We have 9 crystals of space group P3m1. We look for one with a volume per atom of 13.20 Å³, within 0.40 Å³. Each candidate is calculated separately with r2SCAN+D4, using the unnamed plane-wave code. Each candidate comes with a known mean atomic mass, shown in the table.

```
candidate   mean atomic mass (u)
MgHg3S4                       94
ZnHgO2                        74
Zn5CdSe6                      76
GaAlP2                        40
Ga3InSe4                      80
GaAlAs2                       62
Zn3CdS4                       55
Al6AsPN4                      27
Ga2Ag2Se3S                    78
```

Among crystals of space group P3m1, a higher mean atomic mass mostly goes with a larger volume per atom. This is known from earlier results, and it guides our choice. Start with Zn5CdSe6. Its volume per atom is 23.43 Å³. Too high. We move to a lower mean atomic mass and choose Al6AsPN4 (27 u). This gives 13.41 Å³. The search ends here, since this crystal is the one we looked for.